I looked for a crystal among 12 crystals of four elements whose formation energy is -0.296 eV/atom to within 0.070 eV/atom, computing one at a time with PBE in the unnamed plane-wave code.

The volume per atom of every candidate is already known from previous calculations:

| candidate | volume per atom (Å³) |
|---|---|
| Ba2MnMoO6 (I4/mmm) | 13.78 |
| Y3Au3Se5S (R3) | 27.27 |
| LaZnNiSi (Cmmm) | 19.10 |
| Be3CdTe2S2 (R3m) | 21.40 |
| GeSn4Te4Se (I4mm) | 31.27 |
| Zn4HgSnS6 (P-3m1) | 18.69 |
| Sc2ZnPbO6 (P-6m2) | 12.96 |
| In6Sb3As2P (P31m) | 32.42 |
| BaCdAsF (P4/nmm) | 23.97 |
| ScNb2VB4 (P1) | 11.21 |
| NaFeAsO4 (Pnma) | 12.72 |
| GaIn4As2P3 (I-4m2) | 26.50 |

The choice uses a trend from earlier results for crystals of four elements: where the volume per atom is larger, the formation energy is mostly higher too.

First candidate LaZnNiSi, result -0.583 eV/atom. Fell short. Next, Be3CdTe2S2, whose volume per atom is larger at 21.40 Å³, gives -0.517 eV/atom. Linear estimate: the target sits at a volume per atom near 29.10 Å³. Of the remaining candidates, Y3Au3Se5S (27.27 Å³) is closest, giving -1.043 eV/atom. The result of Y3Au3Se5S moved away from the target, so the volume per atom is only part of the picture. As the value fell short of the target, In6Sb3As2P, whose volume per atom is larger at 32.42 Å³, was calculated next and gave -0.138 eV/atom. Joining the last two results by a straight line, the target falls at a volume per atom of about 31.52 Å³. Next is GeSn4Te4Se, at 31.27 Å³: -0.256 eV/atom. So this one matches -0.296 eV/atom, and the search ends here.